## Searching among films that contain oxygen for a target work function

Which of 8 films that contain oxygen has a work function of 5.637 eV, to within 0.200 eV? We calculate the work function with PBE in SIESTA, one candidate at a time. For reference, the table below lists the mean nearest-neighbour distance of every candidate, taken from earlier calculations.

```
candidate,crystal structure,film,mean nearest-neighbour distance (Å)
Li2CuO2(010),Immm,3.7 Å,1.92
CaSc2CO2(100),I4/mmm,5.9 Å,2.16
Ru5S2O8(100),–,"11 Å, S at the surface",1.99
PtIrO4(010),Cmmm,12.9 Å,1.98
Na2PtO2(010),Immm,7.0 Å,2.15
InCuO2(10-10),R-3m,4.8 Å,1.90
Ba2CuO3(001),Immm,6.5 Å,2.23
Ir5S2O8(100),–,"11 Å, S at the surface",2.01
```

We choose with a rule drawn from earlier results for films that contain oxygen: a larger mean nearest-neighbour distance mostly means a smaller work function.

1. We calculate Na2PtO2(010) first and obtain 2.736 eV.
2. That is too low, so next we take a crystal with a smaller mean nearest-neighbour distance: PtIrO4(010), whose mean nearest-neighbour distance is 1.98 Å. It gives 6.285 eV.
3. The linear estimate from the last two results places the target near a mean nearest-neighbour distance of 2.01 Å. The closest remaining candidate is Ir5S2O8(100), at 2.01 Å, which yields 5.395 eV.
4. Fitting a straight line to the last two results gives a mean nearest-neighbour distance of about 2.00 Å for the target. The best match left is Ru5S2O8(100), with 1.99 Å, and it gives 5.426 eV.

The search ends without a match. On the results so far and the rule guiding the search, the crystal sought should have a mean nearest-neighbour distance between 1.98 Å and 1.99 Å, yet none of the untried candidates falls in that range. The closest result was that of Ru5S2O8(100), at 5.426 eV.